Which of 8 crystals that contain zirconium has a bulk modulus of 95.42 GPa, within 5.00 GPa? The bulk modulus is calculated with PET-OMat-S in UPET 0.3.1, one candidate at a time.

Each candidate's formation energy is already known from earlier calculations, as listed below.

<table>
<tr><th>candidate</th><th>structure</th><th>formation energy (eV/atom)</th></tr>
<tr><td>ZrHfMo4N6</td><td>P3m1</td><td>-0.74</td></tr>
<tr><td>ZrHf2Al3Ni3</td><td>Amm2</td><td>-0.65</td></tr>
<tr><td>ZrNiPt2Ge4</td><td>Pm</td><td>-0.41</td></tr>
<tr><td>Zr3Ge3N8</td><td>R-3m</td><td>-0.60</td></tr>
<tr><td>ZrCoAs</td><td>half-Heusler</td><td>-0.88</td></tr>
<tr><td>Zr4ZnAlC2</td><td>P-6m2</td><td>-0.64</td></tr>
<tr><td>Zr3Hf2Ga</td><td>P-6m2</td><td>-0.11</td></tr>
<tr><td>ZrHf4C5</td><td>I4/mmm</td><td>-0.99</td></tr>
</table>

The choice is guided by earlier results for crystals that contain zirconium: where the formation energy is higher, the bulk modulus is mostly lower.

Starting with ZrCoAs gives 133.04 GPa.

Above the target. ZrHfMo4N6 has a higher formation energy, -0.74 eV/atom, and gives 288.46 GPa.

ZrHfMo4N6 goes against the rule of thumb: its result lies further from the target. The formation energy alone does not decide. The search goes on. Since the value is too high, Zr3Hf2Ga is tried next for its higher formation energy of -0.11 eV/atom. It gives 94.76 GPa.

A match. Search finished after three runs.